# Target elastic constant C13 in crystals of space group R-3m that contain fluorine

Task: find which of 9 crystals of space group R-3m that contain fluorine has an elastic constant C13 of 16.68 GPa, within 1.00 GPa. Elastic constant C13 calculated one candidate at a time with PBE in GPAW.

Known values of formation energy from previous calculations, per candidate:

```
candidate,formation energy (eV/atom)
SrPbF4,-3.14
NaInF4,-2.57
BaSrF4,-3.87
Cs2HF,-1.39
CsNaF2,-2.55
CaPbF4,-3.11
BaPbF4,-3.10
NaYF4,-3.66
CsRbF2,-2.63
```

The choice of candidates relies on earlier results for crystals of space group R-3m that contain fluorine, in which a higher formation energy has mostly come with a lower elastic constant C13.

1. The first candidate, CaPbF4, gives 56.77 GPa.
2. Above target. The next candidate, Cs2HF, has a higher formation energy of −1.39 eV/atom and returns 9.81 GPa.
3. This is too low, so the next candidate has a lower formation energy: NaInF4, with −2.57 eV/atom. It gives 32.55 GPa.
4. Above target, so higher formation energy next: CsNaF2, formation energy −2.55 eV/atom, gives 17.31 GPa.

That meets the target of 16.68 GPa, so this crystal is the one looked for. Stopped after four runs.